Screening crystals of space group R3m that contain germanium by minimum direct gap

The target is a minimum direct gap of 1.254 eV, with a tolerance of 0.100 eV. There are 10 crystals of space group R3m that contain germanium to choose from. Each minimum direct gap comes from an HSE06 calculation in the unnamed plane-wave code. The structures used here come from an earlier relaxation with r2SCAN. Below is the mean atomic mass of each candidate, known before the search.

```
candidate  mean atomic mass (u)
Si3Ge5                       56
Si2GeSn                      62
Si7Ge3                       41
GeC                          42
Si3Ge4Sn                     62
Si3Ge11                      63
Si7Ge                        34
GeTe                        100
Si7GeC8                      23
V2Ru3Ge2                     79
```

The choice of candidate relies on earlier results for crystals of space group R3m that contain germanium. In those results, the minimum direct gap is mostly smaller where the mean atomic mass is higher.

Candidate one is GeTe. Its calculated minimum direct gap is 1.088 eV. The result is below the target. The next candidate should have a lower mean atomic mass. That is Si3Ge11, at 63 u, which gives 1.061 eV. Si3Ge11 did not follow the tendency. Its result is further from the target. The mean atomic mass is not the whole story, and the search goes on. To raise the result, the next crystal has a lower mean atomic mass: Si2GeSn, at 62 u. Its calculation gives 0.505 eV. This goes against the rule of thumb. Si2GeSn moved the result away from the target. Factors other than the mean atomic mass play a part. Since the value is too low, the search moves to a lower mean atomic mass. For Si3Ge5, with 56 u, 1.185 eV is obtained. The result is within the tolerance of the target. This crystal is the answer, found after four runs.